The search covers 8 crystals of space group C222_1 and seeks a shear modulus of 115.60 GPa, within 0.20 GPa, using GFN1-xTB in tblite 0.8.0 for one candidate after another. The following table gives the mean nearest-neighbour distance of each candidate from earlier calculations.

| candidate | mean nearest-neighbour distance (Å) |
|---|---|
| In3AsP2 | 2.59 |
| AlGaInP3 | 2.42 |
| AlGaIn3P5 | 2.49 |
| Si2Ge3Sn | 2.48 |
| AlGa2AsP2 | 2.42 |
| Al3As2P | 2.39 |
| Si3GeSnC5 | 1.94 |
| AlGa2As3 | 2.45 |

The search relies on a trend from earlier results for crystals of space group C222_1: where the mean nearest-neighbour distance is larger, the shear modulus is mostly lower.

AlGaInP3 comes first and gives 33.89 GPa.

The value is too low, so Si3GeSnC5, with a smaller mean nearest-neighbour distance of 1.94 Å, comes next and gives 115.55 GPa.

The search ends here, after two runs, with this crystal as the answer.